We want the volume per atom of ZrNbPb2O6 (P4/mmm) to come to 14.254 Å³, give or take 0.009 Å³, and we look for the strain along [001] under uniaxial stress that does this. Each run is a MACE-MPA-0 calculation in MACE 0.3.16. We can only run the calculation at the following settings: -2.25, -1.5, -0.75 and 0 %.

We start at 0 % and obtain 14.375 Å³.
So far the result is too high. We know that stretching a crystal usually gives it more volume, and this tells us which side to move to. The next setting is -0.75 %, and it gives 14.329 Å³.
A straight line through the last two runs reaches the target at about -1.97 %. The nearest setting available is -2.25 %, and it gives 14.238 Å³.
Between -2.25 % and -0.75 % the result crosses the target, so we go to -1.5 % and obtain 14.284 Å³.
Between -2.25 % and -1.5 % there is no further setting to try, and neither of them comes within the tolerance of the target, even though 14.254 Å³ lies between their results. The closer one is -2.25 %, giving 14.238 Å³. Drawing a straight line between the two results, the target is reached at about -1.99 %.